Among 14 crystals of space group Pm-3m that contain sulfur, one with a Young's modulus of 82.5 GPa, within 2.0 GPa, was sought. Each candidate was calculated in turn with r2SCAN in the unnamed plane-wave code. Earlier calculations had already given the mean nearest-neighbour distance of every candidate. These values are listed below.

| candidate | mean nearest-neighbour distance (Å) |
|---|---|
| CaSn3Se3S | 2.977 |
| Sr4TeS3 | 3.119 |
| La4Se3S | 3.028 |
| Sn3PbS4 | 2.927 |
| Cd4S3O | 2.649 |
| Lu4SeS3 | 2.713 |
| Yb4Se3S | 2.881 |
| Pb4SeS3 | 3.016 |
| Yb4SeS3 | 2.815 |
| SnPb3S4 | 2.971 |
| Lu3PbS4 | 2.764 |
| Pb4Se3S | 3.067 |
| Sr4Te3S | 3.283 |
| CaSn3S4 | 2.893 |

Earlier results for crystals of space group Pm-3m that contain sulfur showed that those with a larger mean nearest-neighbour distance mostly had a lower Young's modulus. This guided the choice of candidates.

The calculation for Lu4SeS3, taken first, gave 114.8 GPa. This was too high, so a crystal with a larger mean nearest-neighbour distance came next: Pb4SeS3, whose mean nearest-neighbour distance was 3.016 Å. It gave 77.9 GPa. From the last two results, a linear estimate placed the target near a mean nearest-neighbour distance of 2.978 Å. The candidate closest to this, CaSn3Se3S with 2.977 Å, gave 76.6 GPa. Against the rule of thumb, CaSn3Se3S took the result further from the target. The mean nearest-neighbour distance was clearly not the only factor, and the search continued. Since the value fell short of the target, Sn3PbS4, with its smaller mean nearest-neighbour distance of 2.927 Å, was taken next, giving 81.5 GPa. That result was within the tolerance, and the search among the crystals ended with this one.